### Crystals that contain germanium: looking for a suitable minimum direct gap

Here is the search for a minimum direct gap of 1.549 eV, within 0.200 eV, among 14 crystals that contain germanium. The minimum direct gap was calculated for one candidate at a time, with PBE in ABINIT 10.8.3. These calculations start from structures relaxed earlier with PBEsol. We already have the mean atomic mass for all of them, as listed here.

| candidate | structure | mean atomic mass (u) |
|---|---|---|
| SrGaGeH | P3m1 | 57.7 |
| BaAg2GeS4 | I-42m | 69.2 |
| RuGe | zinc blende | 86.8 |
| TiGeO4 | Cmmm | 30.7 |
| GeO2 | rutile | 34.9 |
| Hf2SiGeO8 | I-4 | 48.8 |
| Si3GeO8 | Immm | 23.7 |
| GePbSeS | R3m | 97.7 |
| GeSnO4 | Cmmm | 42.6 |
| SiGe3 | P3m1 | 61.5 |
| Si3Ge3N8 | Pm | 29.6 |
| SiGeO4 | C2/c | 27.5 |
| Si2Ge | P-3m1 | 42.9 |
| TiGe | zinc blende | 60.2 |

I chose candidates with one trend in mind: in earlier results for crystals that contain germanium, those with a higher mean atomic mass tend to have a smaller minimum direct gap.

First up was SrGaGeH, at 0.530 eV.

Being below the target, this pointed towards a lower mean atomic mass, so I took Si2Ge next, with a mean atomic mass of 42.9 u, and got 0.991 eV.

Fitting a straight line to the last two results gives a mean atomic mass of 25.0 u or so for the target. Among the rest, Si3GeO8 is closest at 23.7 u, and its value came to 3.861 eV.

A linear estimate from the last two points suggests a mean atomic mass of roughly 39.2 u. The closest remaining candidate is GeSnO4 at 42.6 u, which gave 0.961 eV.

Going by a straight line through the last two results, the target should lie at a mean atomic mass near 38.8 u. I chose GeO2 (34.9 u), the closest of those not yet tried, and got 1.600 eV.

This crystal fits the target, so no further candidates needed checking.